# Step by step: choosing the share of Se replaced by Te for a wanted lattice parameter a in AlCuSeS (P-4)

In this example we wanted to know at which share of Se replaced by Te the lattice parameter a of AlCuSeS (P-4) reached 5.608 Å, within 0.010 Å. We answered this with r2SCAN calculations in GPAW. We could only run calculations at 0, 25, 50, 75 and 100 %, so we limited the search to these settings.

Our first run was at 75 %. It gave 5.644 Å. Too high. One run did not tell us the direction, so we made a second one at 50 % and got 5.575 Å. No available setting gave a value within the tolerance. The target of 5.608 Å was between the results for 50 % and 75 %, and since these two were neighbours, there was nothing left to test between them. We recorded 50 % as the closest, with 5.575 Å, and noted that a straight line between the two results crossed the target at about 62 %.